**Longitudinal speed of sound of crystals of three elements and selection of a candidate**

A crystal with a longitudinal speed of sound of 4.235 km/s, within a tolerance of 0.100 km/s, is sought among 11 crystals of three elements. Calculations are performed one crystal at a time, with PET-MAD-S 1.6 in UPET. The table below lists the volume per atom of the candidates, as determined in earlier calculations.

```
candidate	structure	volume per atom (Å³)
InAlSb2	R3m	32.138
PdPtSi2	P2_1/m	14.959
KTaS3	cubic perovskite	22.683
Al2In5N7	R-3m	11.355
Cd5TeSe4	I-4m2	30.064
In4CN3	Pm-3m	12.879
YScN2	P4/mmm	13.146
TiNbN2	R3m	12.555
NbWO4	Cmmm	11.358
Ga3In4As7	C2	25.916
Cs3RbCl4	Im-3m	34.482
```

In earlier results for crystals of three elements, the volume per atom and the longitudinal speed of sound mostly move in opposite directions: a larger volume per atom goes with a lower longitudinal speed of sound. This trend is used in selecting the next candidate.

Starting with In4CN3, a value of 5.966 km/s was obtained. As the last result is too high, KTaS3, with a larger volume per atom (22.683 Å³), was calculated next and gave 5.724 km/s. Since the value was above the target, Cd5TeSe4 was tried next, with a larger volume per atom of 30.064 Å³. The result was 3.451 km/s. Joining the last two results by a straight line, the target corresponds to a volume per atom of approximately 27.518 Å³. The calculation for Ga3In4As7, the nearest remaining candidate at 25.916 Å³, gave 4.270 km/s. The value falls within the tolerance, so the search was stopped at this crystal.